# A wanted electron affinity among films with (110) faces: search notes

I look among 10 films with (110) faces for one with an electron affinity of 4.7 eV, to within 0.1 eV. Each candidate is calculated in turn with LDA in GPAW. I collect the band gap of each candidate from earlier calculations in the table below.

```
candidate     crystal structure             film  band gap (eV)
GaP(110)            zinc blende            5.8 Å            0.3
InCuTe2(110)              I-42d            4.3 Å            0.9
Si(110)                 diamond  3.8 Å, H-capped            2.0
ZnSnP2(110)               I-42d            7.9 Å            0.6
MgO(110)            zinc blende            6.4 Å            2.9
CuPN2(110)                I-42d            7.7 Å            1.5
Pb2SeS(110)              P4/mmm            6.0 Å            1.3
SiC(110)            zinc blende  7.7 Å, H-capped            2.0
SrO(110)              rock salt            7.2 Å            2.0
BeSe(110)           zinc blende            7.2 Å            2.4
```

Earlier results for films with (110) faces show that those with a larger band gap mostly have a smaller electron affinity. I use this to choose the next candidate. First candidate: SrO(110). Its electron affinity comes out as 1.5 eV. Since the value is too low, I pick ZnSnP2(110), whose band gap is smaller at 0.6 eV. Result: 4.7 eV. This crystal meets the target of 4.7 eV, and the search is over.